Searching films that contain cadmium for a wanted ionisation energy

We have 12 films that contain cadmium. We want one with an ionisation energy of 5.1 eV, give or take 0.1 eV. Each candidate is calculated in turn with HSE06@PBE in GPAW 26.7.0. These calculations use structures that were relaxed with r2SCAN.

For each candidate, earlier calculations provide the band gap. These values are collected below.

\begin{tabular}{lrrr}
\hline
candidate & crystal structure & film & band gap (eV) \\
\hline
CdS(10-10) & wurtzite & 10.7 Å & 2.324 \\
CdZnS2(11-20) & P3m1 & 5.9 Å & 3.265 \\
Na4ZnCdS4(001) & I222 & 10.9 Å & 3.141 \\
ZnCdHgTe3(010) & Imm2 & 6.7 Å & 1.870 \\
MgCd2Te2Se(010) & Cm & 4.5 Å & 3.032 \\
MgZn2Cd3O6(10-10) & P31m & 10.1 Å & 2.291 \\
Mg3ZnCd2Te6(010) & Cm & 20.4 Å & 2.349 \\
CdPbSe2(10-10) & P6\_3mc & 7.3 Å & 2.092 \\
BeCdSn2P4(100) & I-4 & 8.5 Å & 1.424 \\
MgCdSeS(11-20) & P3m1 & 6.3 Å & 3.311 \\
CdSeO4(100) & Pmn2\_1 & 6.6 Å & 4.144 \\
MgCdTe2(11-20) & R3m & 11.4 Å & 2.470 \\
\hline
\end{tabular}

Earlier results on films that contain cadmium help here. Where the band gap is larger, the ionisation energy is mostly higher. The next candidate is chosen on this basis.

1. We start with MgZn2Cd3O6(10-10). The result is 7.0 eV.
2. We are above the target. We pick a crystal with a smaller band gap. That is BeCdSn2P4(100), with 1.424 eV, and it gives 5.1 eV.

This is the crystal we were looking for. Its result matches the target, 5.1 eV.